Ionisation energy of films with (100) faces that contain sulfur and selection of a candidate

The aim is to identify which of 16 films with (100) faces that contain sulfur has an ionisation energy of 3.944 eV, within 0.080 eV. The ionisation energy is calculated for one candidate at a time with PBEsol in GPAW.

Earlier calculations provide the mean nearest-neighbour distance for every candidate, as shown below.

| candidate | crystal structure | film | mean nearest-neighbour distance (Å) |
|---|---|---|---|
| MgZn4S5(100) | I-4 | 17.1 Å | 2.2759 |
| ZnCd4Se3S2(100) | Imm2 | 6.2 Å | 2.4468 |
| BaZnSO(100) | Cmcm | 3.9 Å | 2.1451 |
| Sn2SeS(100) | Pmn2_1 | 6.2 Å | 2.5554 |
| CdPb2S3(100) | Immm | 8.0 Å | 2.5636 |
| CdHgS2(100) | Pmn2_1 | 6.2 Å | 2.4672 |
| ZnCd2SeS2(100) | I-4m2 | 8.1 Å | 2.4070 |
| LiGaSeS(100) | Pmn2_1 | 3.9 Å | 2.3473 |
| MgCd2S3(100) | Pmn2_1 | 6.1 Å | 2.4310 |
| RbLiS(100) | P4/nmm | 6.5 Å | 2.6862 |
| Cs2LiVS4(100) | Fddd | 5.8 Å | 2.4632 |
| VBS4(100) | I-4 | 5.0 Å | 1.9808 |
| KLiZnS2(100) | I-4m2 | 3.9 Å | 2.4144 |
| Cd2PbS3(100) | Imm2 | 6.3 Å | 2.5401 |
| SrAgSF(100) | P4/nmm | 4.0 Å | 2.4314 |
| Zn2SeS(100) | Pmn2_1 | 3.9 Å | 2.2740 |

For films with (100) faces that contain sulfur, earlier results indicate that the ionisation energy is mostly lower where the mean nearest-neighbour distance is larger. The candidates are chosen on this basis.

1. Starting with LiGaSeS(100), a value of 6.021 eV was obtained.
2. As the last result is too high, RbLiS(100), with a larger mean nearest-neighbour distance (2.6862 Å), was calculated next and gave 3.958 eV.

This is within the tolerance of the target, so this crystal is the one sought, and the search was ended after two runs.